## Share of Sn replaced by Si and the density of K2SnO3 (Pnma)

Sought here is the share of Sn replaced by Si at which K2SnO3 (Pnma) attains a density of 3.27 g/cm³, within 0.04 g/cm³, as calculated with SevenNet-0+D3(BJ) in SevenNet 0.13.0. Only the following settings are available for the runs: 0, 25, 50, 75 and 100 %.

With the first setting, 50 %, the value is 3.48 g/cm³. One run leaves the direction open, and the value is too high. The second run, at 25 %, gives 3.67 g/cm³.

A straight line through the last two runs reaches the target at about 78 %. The nearest available setting is 75 %, which gives 3.28 g/cm³. This lies within the tolerance, and the search ends here.